**Searching among crystals of space group P2_1/m for a target band gap**

Here the search runs over 8 crystals of space group P2_1/m, seeking a band gap of 3.1 eV within 0.1 eV. We compute one candidate at a time, with rev-vdW-DF2 in VASP.

From earlier calculations, the candidates have these values of mean nearest-neighbour distance:

| candidate | mean nearest-neighbour distance (Å) |
|---|---|
| Ge3SO6 | 1.7235 |
| Cd3SO6 | 1.8749 |
| P4S5 | 2.1309 |
| SbAsO4 | 1.7736 |
| CrWO6 | 1.7281 |
| ReMoS4 | 2.3944 |
| Sn3SO6 | 1.8444 |
| Pb3SO6 | 1.8791 |

The choice is guided by what earlier results show for crystals of space group P2_1/m, namely that a larger mean nearest-neighbour distance mostly comes with a smaller band gap.

We calculate Pb3SO6 first and obtain 2.8 eV. That is too low, so next we take a crystal with a smaller mean nearest-neighbour distance: Sn3SO6, whose mean nearest-neighbour distance is 1.8444 Å. It gives 2.3 eV. Here the rule of thumb fails, since Sn3SO6 moves the result away from the target. We bear in mind that the mean nearest-neighbour distance is not all that counts and continue. To bring the value up, we pick Ge3SO6, whose mean nearest-neighbour distance of 1.7235 Å is smaller. This yields 3.0 eV. So this crystal is the answer, matching 3.1 eV closely enough.